Which pressure gives Nb2SnO6 (P-3m1) an effective hole mass of 1.49 mₑ, to within 0.02 mₑ? This is determined by calculations with PBEsol in CP2K. Before these calculations, all structures were relaxed with r2SCAN. Only the settings 0, 2, 4 and 6 GPa are available for runs.

Starting at 0 GPa gives 1.65 mₑ.

Because the first run sat at the edge of the range and its value was too high, the search can only move in one direction. 4 GPa is next and yields 1.46 mₑ.

The results at 0 GPa and 4 GPa lie on either side of the target. A run at 2 GPa gives 1.54 mₑ.

Result: no setting within tolerance. Best available is 4 GPa at 1.46 mₑ. The target of 1.49 mₑ falls between 2 GPa and 4 GPa, and a linear fit between them gives about 3.2 GPa.